Screening crystals that contain tellurium for a target band gap

Calculations with PBEsol+D3(BJ) in GPAW, done for one candidate at a time, are used to find which of 10 crystals that contain tellurium has a band gap of 2.015 eV, within 0.100 eV. All calculations use structures relaxed beforehand with PBE. For each candidate, the table gives the known mean atomic mass.

\begin{tabular}{lr}
\hline
candidate & mean atomic mass (u) \\
\hline
Cd8Te3Se4S (P3m1) & 101.88 \\
ZnTe (wurtzite) & 96.49 \\
ZnTe (P6\_3mc) & 96.49 \\
InAuTeSe (R3m) & 129.59 \\
Zn2TeSe (P-4m2) & 84.33 \\
RbSrLaTeO6 (F-43m) & 53.56 \\
Mg4Te3S (P-4m2) & 64.01 \\
Ba3Zn3AsPTeO14 (P3) & 46.33 \\
Cd2HgTe3 (C222) & 134.70 \\
Te5Se (P2) & 119.50 \\
\hline
\end{tabular}

Earlier results for crystals that contain tellurium show that those with a higher mean atomic mass mostly have a smaller band gap. This guides the choice of candidates.

1. The search begins with Ba3Zn3AsPTeO14, which gives 2.535 eV.
2. This is too high, so a crystal with a higher mean atomic mass comes next: Mg4Te3S, whose mean atomic mass is 64.01 u. It gives 1.980 eV.

With this crystal found, the search is complete after two runs.